For SiC (zinc blende), which strain along [110] under uniaxial stress brings the transverse strain to -0.267 %, within 0.040 %? We calculate it with PBEsol, using VASP. The available runs are at -2.4, -1.2, +1.2 and +2.4 % only.

At -1.2 % the result is 0.184 %. So far the result is too high. The physics helps here: a crystal that is stretched in one direction usually shrinks across it. Following that, we run +2.4 % and obtain -0.382 %. Drawing a line through the last two points puts the target near +1.7 %. We take +1.2 %, the closest option, and get -0.189 %. The two neighbouring settings +1.2 % and +2.4 % give results on either side of -0.267 %, and both are outside the tolerance. +1.2 % is the nearer of the two, with -0.189 %. If we connect the two results with a straight line, it meets -0.267 % at about +1.7 %.